## Looking through silver-doped crystals for a suitable change in volume per atom

The question here is which of 9 silver-doped crystals has a change in volume per atom of 0.80 %, within 0.07 %. The change in volume per atom is calculated one candidate at a time with MACE-MPA-0+D3(BJ) in MACE. The distance to the site's neighbours of each candidate is already known from earlier calculations and is listed in the table below.

\begin{tabular}{lrrr}
\hline
candidate & crystal structure & defect & mean distance to neighbours (Å) \\
\hline
GaSe & P-6m2 & Ag-doped, cell of 32 atoms & 2.546 \\
MgTe & I4/mmm & Ag-doped, +1.5\% biaxial strain in the (001) plane, cell of 32 atoms & 2.994 \\
NaFeO2 & C2/m & Ag-doped, cell of 32 atoms & 2.452 \\
ZnTe & zinc blende & Ag-doped, cell of 32 atoms & 2.743 \\
CdHgBr4 & P-4m2 & Ag-doped, +2\% biaxial strain in the (001) plane, cell of 24 atoms & 2.667 \\
ZnGeN2 & R3m & Ag-doped, cell of 28 atoms & 2.170 \\
Mg3Zn2O5 & R-3m & Ag-doped, cell of 40 atoms & 2.287 \\
Ti3PbO7 & P2\_1/m & Ag-doped, cell of 44 atoms & 2.462 \\
Mn3Zn2O8 & P6\_3mc & Ag-doped, cell of 26 atoms & 2.106 \\
\hline
\end{tabular}

Among silver-doped crystals, the change in volume per atom has mostly been found to decrease as the distance to the site's neighbours becomes larger in earlier results, so this helped decide which candidate to try next. The first candidate is Ag-doped GaSe, and its change in volume per atom comes out as 1.62 %. This is too high, so the next candidate has a larger distance to the site's neighbours: Ag-doped ZnTe, with 2.743 Å. It gives 1.33 %. Since the result is above the target, a crystal with a larger distance to the site's neighbours is chosen next. This is Ag-doped MgTe, whose distance to the site's neighbours is 2.994 Å, and it gives −0.08 %. Taking the results so far together with the rule that guided the search, the crystal we were looking for should have a distance to the site's neighbours between 2.743 Å and 2.994 Å. None of the remaining candidates falls in that range, so the search ends here without a match. The closest result was that of Ag-doped ZnTe, at 1.33 %.